This section follows a search among 9 crystals that contain palladium for a density of 14.0 g/cm³, within 0.3 g/cm³, in which the candidates are calculated one at a time with PET-MAD-S 1.6 in UPET 0.3.1.

For guidance we have the mean atomic mass of each candidate, which is known in advance and given in the following table.

```
candidate    structure  mean atomic mass (u)
InPd5Sn            R3m                 109.4
Pd2As           Cmc2_1                  95.9
La2Pd3IrSn4       P4mm                 126.4
AuHgPd2        Heusler                 152.6
Ti3Pd            Pm-3n                  62.5
Pd3Pt           I4/mmm                 128.6
MgPdPt2N3F3         Pm                  62.0
Cu3Pd2          P4/mmm                  80.7
Zn2Cd4PdPt        Pmm2                 110.2
```

Among crystals that contain palladium, a higher mean atomic mass has mostly gone together with a higher density in earlier results. The search makes use of this tendency.

For the first candidate, MgPdPt2N3F3, the density is found to be 7.9 g/cm³. The value is below the target, and the next candidate is therefore Pd3Pt, whose mean atomic mass of 128.6 u is higher. Its result is 14.2 g/cm³. This is the crystal that was sought, and the search ends here.